Goal: find the pressure at which MgGeSn4O6 (P4mm) has a minimum direct gap of 1.079 eV, within 0.020 eV. We use LDA calculations in CP2K. Before these calculations, all structures had been relaxed with rev-vdW-DF2. The data set covers 0, 1.5, 3 and 4.5 GPa and no other settings.

The first run, at 1.5 GPa, gives 1.231 eV. The result is above the target. A second run at 3 GPa shows the direction. It gives 1.319 eV. A linear estimate places the target at about −1.1 GPa. So the next run is at 0 GPa, which gives 1.075 eV. This meets the target of 1.079 eV. The setting is 0 GPa, with 1.075 eV. The search took three runs.